## Finding the share of Sr replaced by Ba that gives SrO (rock salt) a chosen volume per atom

The question is which share of Sr replaced by Ba brings the volume per atom of SrO (rock salt) to 16.33 Å³, within 0.20 Å³. Calculations with LDA in SIESTA answer it. The available settings are 0, 25, 50, 75 and 100 %. No others can be run.

First setting: 50 %. Result: 18.33 Å³. That is too high. The direction is not yet clear, so a second run follows at 100 %. It gives 20.17 Å³.

The result moved away from the target. So the search turns to 0 %, on the opposite side. The result is 16.26 Å³. This is close enough to 16.33 Å³. The search is complete.